The question is at which share of Sb replaced by Bi the lattice parameter a of TaFeSb (half-Heusler) reaches 5.9715 Å. A tolerance of 0.0060 Å is allowed. Calculations with rSCAN in VASP answer it. The available settings are 0, 25, 50, 75 and 100 %. No others can be used.

A run at 0 % comes first. It returns 5.9122 Å. An extreme setting was tried first. The value there is too low. Only one direction is left open. Setting 25 % is run next. It yields 5.9433 Å.

The linear estimate from the last two runs is about 48 %. We run the nearest setting, 50 %. The result is 5.9746 Å. The result is close enough to 5.9715 Å. No further run is needed.